The question is which of 10 crystals that contain germanium has a minimum optical phonon frequency of 71 cm⁻¹, within 4 cm⁻¹. The minimum optical phonon frequency is calculated for one candidate at a time with GFN1-xTB in tblite. The following table lists the previously calculated bulk modulus of each candidate.

| candidate | structure | bulk modulus (GPa) |
|---|---|---|
| Ge6SnPb | Pm | 60.56 |
| SiGe11 | Cm | 68.07 |
| Ga8GeSnO16 | P-1 | 108.89 |
| SiGe3 | P-4m2 | 72.88 |
| Si4Ge3SnC2 | Cm | 107.21 |
| Si4GeSn | I-4m2 | 78.51 |
| SiGeSn2 | P3m1 | 65.22 |
| Ge5Sn7 | Pmm2 | 64.14 |
| TiSi4GeN8 | I-4 | 182.21 |
| Ge5C3 | P-43m | 120.63 |

Previous results on crystals that contain germanium were used as a guide. For these, a higher bulk modulus has mostly been accompanied by a higher minimum optical phonon frequency. Ge5C3 was calculated first and gives 113 cm⁻¹. Too high a value is obtained, so the search moves to a lower bulk modulus. SiGe3, at 72.88 GPa, gives 70 cm⁻¹. This crystal meets the tolerance and is the one that was looked for.